## Finding the strain along [11-20] under uniaxial stress that gives CoMoSi (P-62m) the wanted transverse strain

This memo records a search for the strain along [11-20] under uniaxial stress at which CoMoSi (P-62m) reaches a transverse strain of -0.243 %, give or take 0.050 %. All runs use PBE in VASP. Runs are available only at -1.5, -0.75, +0.75 and +1.5 %.

Starting point: -1.5 %, with a result of 0.491 %.

The value so far is too high. Since a crystal that is stretched in one direction usually shrinks across it, I moved to +0.75 %, which gave -0.234 %.

This value is acceptable, and I stopped the search.